### Matching a wanted Debye temperature within crystals of space group Cm

Among 14 crystals of space group Cm, one with a Debye temperature of 324 K, within 20 K, is sought. Calculations use SevenNet-l3i5 in SevenNet 0.13.0, for one candidate at a time.

The table below gives the mean nearest-neighbour distance of every candidate. These values come from earlier calculations.

```
candidate      mean nearest-neighbour distance (Å)
Si4Ge5Sn                                      2.44
WMoSi2Ge2                                     2.66
MgZnCdO3                                      2.03
AlB5P6                                        1.99
InPtRuSb                                      2.71
TaNb2P2C                                      2.35
Zn4CdCuO6                                     2.01
W3Ge2SnO15                                    1.89
AlIn4Sb5                                      2.80
CuAgGeS3                                      2.30
W3MoSi7Ge                                     2.62
ZnCdHg4Te3Se3                                 2.71
YScGa4N6                                      2.00
Sc2SiGeO7                                     1.76
```

Among crystals of space group Cm, earlier results link a larger mean nearest-neighbour distance to a lower Debye temperature in most cases. This guides the search.

For W3Ge2SnO15, the first candidate, the Debye temperature is 448 K. The result is too high. We turn to a larger mean nearest-neighbour distance and choose Zn4CdCuO6 (2.01 Å). It yields 310 K. This crystal meets the target of 324 K. No more candidates need testing.